Searching among crystals that contain tin for a target effective electron mass

The task is to find, among 14 crystals that contain tin, a crystal with an effective electron mass of 0.14 mₑ, within 0.02 mₑ. Candidates are calculated one after another with LDA in SIESTA. The table below lists the minimum direct gap of every candidate, taken from earlier calculations.

```
candidate    structure  minimum direct gap (eV)
MgSnO3            P4mm                    1.384
GeSn6C5           P31m                    0.345
MgGe2SnO4         I4mm                    1.399
SnC             P6_3mc                    1.165
Ge3SnSe3S           Pm                    0.735
ZnSnO2            P4mm                    1.657
CdSn5O6             Cm                    1.241
HfSnPb2O6       P4/mmm                    2.399
Li8SnO6            R-3                    4.066
Sr2SnPbO6         I4/m                    0.972
Na2MgSnSe3S         Cm                    1.009
SnSiO4            P321                    2.054
CdGe2SnO7           C2                    1.889
Sn2Pb2Se3S          Pm                    0.695
```

The choice is guided by earlier results for crystals that contain tin, which show that those with a larger minimum direct gap mostly have a larger effective electron mass.

1. Starting with CdGe2SnO7, the effective electron mass is found to be 0.24 mₑ.
2. The value is above the target, which points to a smaller minimum direct gap. Accordingly, MgSnO3 (minimum direct gap 1.384 eV) is calculated and gives 0.20 mₑ.
3. A linear estimate from the last two results suggests a minimum direct gap of about 0.626 eV. The closest remaining candidate is Sn2Pb2Se3S, at 0.695 eV, which yields 0.14 mₑ.

With this value the target of 0.14 mₑ is met within the tolerance, and this crystal is taken as the one sought.